**Search over strain along [001] under uniaxial stress for a target mean nearest-neighbour distance in BaTiSnPbO6 (P4_2/mmc)**

We look for the strain along [001] under uniaxial stress that gives BaTiSnPbO6 (P4_2/mmc) a mean nearest-neighbour distance of 2.156 Å, to within 0.001 Å, using PBE in VASP. We can run the calculations only at -2.4, -1.6, -0.8 and 0 %.

Starting point 0 %. Result: 2.174 Å. The current value is too high. Because stretching a crystal usually moves its atoms apart, the search continues with -1.6 % and gets 2.162 Å. A straight line through the last two runs reaches the target at about -2.40 %. The nearest available setting is -2.4 %, and it gives 2.156 Å. That is within the tolerance. The search takes three runs in total.